# Selecting among crystals that contain zinc by their formation energy

The question here is which of 12 crystals that contain zinc has a formation energy of −1.5462 eV/atom to within 0.0700 eV/atom. We calculate the formation energy candidate by candidate with SevenNet-0, using SevenNet 0.13.0.

The volume per atom of each candidate is known from earlier calculations and is listed below.

| candidate | volume per atom (Å³) |
|---|---|
| ZnSiO3 (Pnma) | 8.56 |
| ZnBeO2 (I-42d) | 9.30 |
| ZnO (zinc blende) | 12.42 |
| Zn3SbAs (Pm-3m) | 22.97 |
| TiZnBi2O6 (P4mm) | 14.10 |
| ZnSnO3 (R-3) | 11.92 |
| Zn2Cd2SeS3 (R3m) | 24.00 |
| MgZnCd2O4 (P3m1) | 14.60 |
| ZnSO4 (F-43m) | 20.15 |
| Mg2Zn5CdO8 (R3m) | 12.90 |
| ZnAl4CdO8 (Cm) | 10.51 |
| ZnNi (P4/mmm) | 12.07 |

Earlier work on crystals that contain zinc shows that their volume per atom and formation energy mostly rise together: a larger volume per atom tends to mean a higher formation energy. This informs our choice.

1. For ZnO, the first candidate, we obtain −1.4646 eV/atom.
2. To bring the result down, we pick a crystal with a smaller volume per atom, namely ZnNi (12.07 Å³), and obtain −0.2464 eV/atom.
3. The rule of thumb fails for ZnNi, whose result moved away from the target. The volume per atom is clearly not all that counts, but we keep going. Since the value is too high, the next candidate should have a smaller volume per atom. We chose ZnBeO2, with 9.30 Å³, and found −2.0954 eV/atom.
4. A straight line through the last two results puts the target at a volume per atom of about 10.12 Å³. Of the candidates left, ZnAl4CdO8 comes nearest, with 10.51 Å³, and it gives −2.3996 eV/atom.
5. ZnAl4CdO8 does not follow the rule of thumb: its result lies further from the target, so the volume per atom is not the whole story. The search continues. Since the value is too low, the next candidate should have a larger volume per atom. We chose ZnSnO3, with 11.92 Å³, and found −1.5511 eV/atom.

This meets the target of −1.5462 eV/atom within the tolerance, so the search ends with this crystal.